**Finding the strain along [100] under uniaxial stress that gives Ti3Al8Mo (Amm2) a target volume per atom**

The goal is the strain along [100] under uniaxial stress that brings the volume per atom of Ti3Al8Mo (Amm2) to 15.44 Å³, within 0.01 Å³. We calculate with PBEsol in GPAW 26.7.0. The data set contains runs at -1.5, -0.75, 0, +0.75 and +1.5 % only.

We start at -0.75 % and obtain 15.34 Å³.

The value so far is too low. Since stretching a crystal usually gives it more volume, the search moves to 0 %, which gives 15.39 Å³.

From a linear estimate through the last two points, the target lies near +0.75 %. We take +0.75 %, the nearest setting, and get 15.44 Å³.

This value falls within the tolerance of the target, so the search ends here after three runs.